# Screening crystals that contain rubidium by band gap

The task is to find, among 12 crystals that contain rubidium, a crystal with a band gap of 1.5 eV, to within 0.1 eV. Each candidate is calculated separately with LDA in VASP 6.6.1. The crystal structures were relaxed with r2SCAN before these calculations.

Below, the candidates are listed with their known mean atomic mass.

| candidate | structure | mean atomic mass (u) |
|---|---|---|
| Rb2SeBr6 | Fm-3m | 81 |
| CsRbGe2Br6 | Pm | 84 |
| Rb2PdCl6 | Fm-3m | 54 |
| CsRbPdBr5F | Imm2 | 83 |
| Rb2TeCl6 | Fm-3m | 57 |
| Rb2PdC2 | P-3m1 | 60 |
| CsRbPdBr5Cl | Imm2 | 84 |
| Rb2TaBr6 | Fm-3m | 92 |
| RbInTe2 | I4/mcm | 114 |
| Rb4SiO4 | P-1 | 48 |
| Rb2NaAlF6 | Fm-3m | 33 |
| CsRbZrCl6 | F-43m | 58 |

For crystals that contain rubidium, earlier results link a higher mean atomic mass to a smaller band gap in most cases. The choice of candidates follows this rule. Starting with Rb2NaAlF6, we get 6.9 eV. The value is too high. Rb2TaBr6, with a higher mean atomic mass of 92 u, comes next and gives 0.0 eV. The last two results, joined by a straight line, point to a mean atomic mass near 79 u. Running Rb2SeBr6, whose mean atomic mass of 81 u is the nearest among those left, gives 1.5 eV. With this result the target of 1.5 eV is met, and the search among the crystals is complete.